At what biaxial strain in its plane does CuSnO2 (single layer) reach a film height of 1.506 Å, within 0.005 Å? Calculations with PBE in Quantum ESPRESSO can answer that, as follows. Only the following settings can be run: -1.5, -0.75, 0, +0.75 and +1.5 %.

The first run, at -1.5 %, gives 1.598 Å. The first run used a setting at one end of the range, and its value came out too high. That leaves only the settings on one side, so the next run uses -0.75 %. It gives 1.571 Å. A straight line through the last two runs reaches the target at about +1.06 %. The nearest available setting is +0.75 %, which gives 1.517 Å. The result moved toward the target but did not reach it. A run further along, at +1.5 %, gives 1.490 Å. The search ends without a match. Settings +0.75 % and +1.5 % are neighbours, and their results bracket 1.506 Å, yet both fall outside the tolerance. Of the two, +0.75 % comes closest at 1.517 Å. Interpolating linearly between them puts the target at roughly +1.06 %.